The maximum zone-centre vibration frequency of ScAl3 (Cu3Au type) depends on the share of Al replaced by In. We look for the share of Al replaced by In at which it equals 341.56 cm⁻¹, within 8.00 cm⁻¹. All runs use PET-OMAD-S in UPET 0.3.1. The calculations are limited to the settings 0, 33.3, 66.7, 83.3 and 100 %.

Step 1: run at 66.7 %. The value is 245.23 cm⁻¹. That is too low. A single point does not show the trend. A run at 83.3 % gives 220.91 cm⁻¹.

A straight line through the last two runs reaches the target at about 1 %. The nearest available setting is 0 %. It gives 343.06 cm⁻¹. The value matches the target within the tolerance. The search is complete after three runs.